HSE06 calculations in the unnamed plane-wave code locate the biaxial strain in the (10-10) plane that gives CdSe (wurtzite) a mean nearest-neighbour distance of 2.643 Å, within 0.001 Å. We can run calculations only at -2, -1, 0, +1 and +2 %.

Starting at 0 %, the result is 2.659 Å.

The current result is too high, and stretching a crystal usually moves its atoms apart. The search therefore tries -2 % next and obtains 2.643 Å.

That result meets the tolerance, and the search ends after two runs.